At which number of layers does the ionisation energy of HgI2 (P4_2/nmc) reach 6.328 eV, within 0.004 eV? Calculations with r2SCAN+D3(BJ) in GPAW can answer this. Runs were possible at a fixed set of settings only. These were 1, 2, 3 and 5 layers.

At 5 layers, the calculation gives 6.296 eV. With 3 layers, the value is 6.319 eV. This setting comes next because the first run, at one end of the range, gave a value that was too low. Only one side was left to try. We keep going the same way, to 1 layer. That gives 6.457 eV. Somewhere between 1 layer and 3 layers is the right setting. We test 2 layers and get 6.328 eV. That meets the target of 6.328 eV, so the search is over.

For reference, the table shows each run from the search above, in the order they were made.

| layers | ionisation energy (eV) |
|---|---|
| 5 | 6.296 |
| 3 | 6.319 |
| 1 | 6.457 |
| 2 | 6.328 |